Finding the pressure that gives NiCu7 (Cmmm) the wanted mean nearest-neighbour distance

Task: find the pressure at which the mean nearest-neighbour distance of NiCu7 (Cmmm) reaches 2.50 Å, within 0.01 Å. We answer this with EAM calculations in LAMMPS 22 Jul 2025. Pick the setting from this list: 0, 4, 8, 12 and 16 GPa. Other values cannot be run.

The first run is at 0 GPa. It gives 2.54 Å. With 4 GPa we get 2.52 Å. We chose this setting because the last value was too high and pressure usually brings the atoms closer together. A linear estimate from the last two runs gives about 8.0 GPa. The nearest setting available is 8 GPa. There we get 2.50 Å. We are close enough to 2.50 Å now, so we stop. In total we made three runs.